### Pressure and the band gap of Si (P6_3/mmc)

Target: a band gap of 1.49 eV for Si (P6_3/mmc), within 0.04 eV. Variable: pressure. Method: SCC-DFTB in DFTB+. Runs can be made only at 0, 2, 4 and 8 GPa. Settings in between cannot be run.

A first calculation at 0 GPa yields 1.26 eV. A value that is too low at an end setting leaves one direction open. The search takes that direction. 2 GPa gives 1.47 eV. The result is close enough to the target 1.49 eV. No further run is needed.